The aim is a volume per atom of 15.722 Å³ for BaO2 (I4/mmm), within 0.030 Å³, and the setting to vary is the biaxial strain in the (100) plane. Each run is a PBEsol calculation in VASP 6.6.1. Runs are possible at -1.6, -0.8, 0, +0.8 and +1.6 %, and at no other settings.

My first calculation is at 0 %. It gives 16.023 Å³. The current result is too high. I use the fact that stretching a crystal usually gives it more volume, so −1.6 % is the natural next step. It gives 15.717 Å³. The result lies within the tolerance of the target, so I am done after two runs. Interpolating between the runs, I would expect exactly 15.722 Å³ at about −1.574 %.